# A hunt through crystals that contain titanium for a given formation energy

Which of 8 crystals that contain titanium has a formation energy of -0.42 eV/atom, within 0.10 eV/atom? We calculate the formation energy of one candidate at a time with PBE in Quantum ESPRESSO.

Earlier work has calculated the mean nearest-neighbour distance for all candidates. The table lists them.

```
candidate,structure,mean nearest-neighbour distance (Å)
HfTiO2,P-6,2.100
Cs3TiF7,P4/mbm,2.327
ZrTiGe2,R-3m,2.640
TiSi,rock salt,2.546
SrHfTiSnO6,F-43m,2.156
ZrHf2TiO8,P-42m,2.008
TiNbRuMo,F-43m,2.734
Mg2HfTiO6,Pmm2,1.932
```

The search draws on a trend in earlier results for crystals that contain titanium. Those with a larger mean nearest-neighbour distance mostly show a higher formation energy. The first candidate is Cs3TiF7, and its formation energy comes out at -3.22 eV/atom. That is too low, so we pick a crystal with a larger mean nearest-neighbour distance: TiNbRuMo, with 2.734 Å. It gives -0.35 eV/atom. The result meets the target of -0.42 eV/atom, so this crystal is the answer.